### Search of point defects in crystals that contain arsenic for a specified value of change in volume per atom

Calculations with PBE in GPAW are carried out on 15 point defects in crystals that contain arsenic, one at a time, to find one with a change in volume per atom of 1.754 %, within 0.200 %.

For all candidates, the distance to the site's neighbours has already been calculated. The values are collected below.

| candidate | crystal structure | defect | mean distance to neighbours (Å) |
|---|---|---|---|
| In4As3P | Cmm2 | 16.7% Sn | 2.8015 |
| GaInSbAs | P3m1 | 25% Sn | 2.7832 |
| Ga4InAs5 | R3m | Be-doped, cell of 30 atoms | 2.3192 |
| In3AsP2 | P3m1 | 12.5% Se | 2.7729 |
| Al2AsP | P-4m2 | Te-doped, cell of 32 atoms | 2.7138 |
| ZnSnAsP | Pmm2 | 25% Si | 2.5055 |
| In4AsP3 | P-43m | Si-doped, cell of 32 atoms | 2.5821 |
| Ga3SbAs2 | P3m1 | 16.7% Pb | 2.8577 |
| ZnGeAs2 | I-42d | Se-doped, cell of 32 atoms | 2.5789 |
| Al2GaAs2P | P3m1 | Ge-doped, cell of 24 atoms | 2.4814 |
| Al3SbAs2 | P3m1 | Te-doped, cell of 24 atoms | 2.7567 |
| GaIn5As6 | Pm | Zn-doped, cell of 24 atoms | 2.4975 |
| K2AgAs | Cmcm | Cs-doped, cell of 32 atoms | 3.8229 |
| Al3Ga4As7 | Cm | Be-doped, cell of 28 atoms | 2.3020 |
| Al3Ga2InAs6 | Cm | C-doped, cell of 24 atoms | 2.1165 |

For point defects in crystals that contain arsenic, previous results indicate that the change in volume per atom is mostly larger where the distance to the site's neighbours is larger. The next candidate is chosen on this basis.

Starting with Be-doped Al3Ga4As7, the result obtained is -2.051 %. Being below the target, this result points to a crystal with a larger distance to the site's neighbours. In4As3P with 16.7% Sn, whose distance to the site's neighbours is 2.8015 Å, gives 2.903 %. From the last two results, a linear estimate indicates a distance to the site's neighbours of approximately 2.6856 Å. The next candidate is therefore Te-doped Al2AsP (2.7138 Å), with the result 1.847 %. This crystal meets the criterion, and no further candidates need to be examined.